At which biaxial strain in the (001) plane does the minimum direct gap of BaHf2SnO6 (Pmm2) come to 3.564 eV, within 0.010 eV? Calculations with r2SCAN in VASP are used to answer this. Calculations are available only at the following settings: -0.8, 0, +0.8 and +1.6 %.

The search begins at 0 %, which gives 3.648 eV. The value is too high. As a single run gives no direction, a second is made at +0.8 %, giving 3.558 eV. The result agrees with the target of 3.564 eV within the tolerance, so the search stops here. By interpolation, the value would be exactly 3.564 eV at about +0.747 %.